Adjusting the band gap of SiGeO4 (Fmmm) by pressure

The question for SiGeO4 (Fmmm) is at which pressure its band gap reaches 3.8 eV, within 0.1 eV. We answer it with PBE calculations in GPAW 26.7.0. Runs exist for 0, 3, 6 and 12 GPa and for no other settings, so the question has to be answered on this grid.

We start at 0 GPa and obtain 3.5 eV. Since the first run, made at the end of the range, gave a value that was too low, every setting that could raise it lies on the same side. We take 3 GPa next and find 3.8 eV. Since this lies within the tolerance, no further runs are needed. In total the search took two runs.